The task is to find the strain along [0001] under uniaxial stress giving ScAl2BiO6 (R3) a uniaxial stress of 2.89 GPa, to within 0.30 GPa. Runs are done with MACE-MPA-0 in MACE 0.3.16. Only the settings -1.6, -0.8, +0.8 and +1.6 % are available for runs.

We start at -0.8 % and obtain -1.58 GPa. It is known that more stretching needs more tensile stress. With the value too low, the next setting is +1.6 %, and it gives 3.02 GPa. This is close enough to the target, and the search ends after two runs.